### Crystals with the spinel structure that contain sulfur: matching a target formation energy

Which of 10 crystals with the spinel structure that contain sulfur has a formation energy of -0.7722 eV/atom, within 0.0100 eV/atom? Each candidate is calculated in turn. The calculations use PET-OMat-S in UPET 0.3.1.

The mean nearest-neighbour distance of every candidate is known from earlier calculations. It is listed below.

| candidate | mean nearest-neighbour distance (Å) |
|---|---|
| Co2PdS4 | 2.2665 |
| Co2CuS4 | 2.2533 |
| NiRh2S4 | 2.2479 |
| CaCo2S4 | 2.3563 |
| Mn2ZnS4 | 2.3345 |
| CuRh2S4 | 2.3186 |
| CaTi2S4 | 2.5330 |
| In2CdS4 | 2.5954 |
| CuIr2S4 | 2.3414 |
| Fe2NiS4 | 2.1927 |

Earlier results for crystals with the spinel structure that contain sulfur show a trend. Those with a larger mean nearest-neighbour distance mostly have a lower formation energy. This guides the choice. The rule applies only to crystals with the spinel structure that contain sulfur. The first candidate is Fe2NiS4. Its formation energy comes out at -0.4351 eV/atom. This lies above the target. The search moves to a larger mean nearest-neighbour distance. The candidate is Mn2ZnS4 (2.3345 Å), and it gives -0.6268 eV/atom. That is too high. The next candidate has a larger mean nearest-neighbour distance. It is CaCo2S4, with a mean nearest-neighbour distance of 2.3563 Å. It gives -0.6911 eV/atom. The result is too high. Next comes CaTi2S4, with a larger mean nearest-neighbour distance of 2.5330 Å. Its value is -1.4346 eV/atom. After four runs, the search stops. The wanted crystal should have a mean nearest-neighbour distance from 2.3563 Å to 2.5330 Å. That follows from the results and the rule used so far. No candidate left to try lies in this interval. The closest result is that of CaCo2S4, with -0.6911 eV/atom.